The question is: what strain along [0001] under uniaxial stress brings the volume per atom of Al4C3 (R-3m) to 11.837 Å³, to within 0.020 Å³? The calculations use PBE in ABINIT. Only the following settings can be used in a run: -2, -1, 0, +1 and +2 %.

We start at 0 %. The result is 11.672 Å³. The next run uses +2 % and gives 11.850 Å³. This choice follows from two facts: the value so far is too low, and stretching a crystal usually gives it more volume. The value is close enough to the target of 11.837 Å³, so no further run is needed.